Using VASP 6.6.1 with r2SCAN, a series of runs for Sn4Te3Se (P4/mmm) was made to locate the biaxial strain in the (001) plane that gives a volume per atom of 30.141 Å³ to within 0.100 Å³. Runs are restricted to -4.5, -3, -1.5 and 0 %.

The first run, at 0 %, gives 30.959 Å³. So far the result is too high, and stretching a crystal usually gives it more volume. The search therefore moves to -3 %, where the value is 29.206 Å³. Joining the last two runs by a straight line gives an estimate of about -1.4 %, and the closest setting that can be used, -1.5 %, gives 30.071 Å³. Since this is within the tolerance, no further runs are needed, and the search is complete after three runs.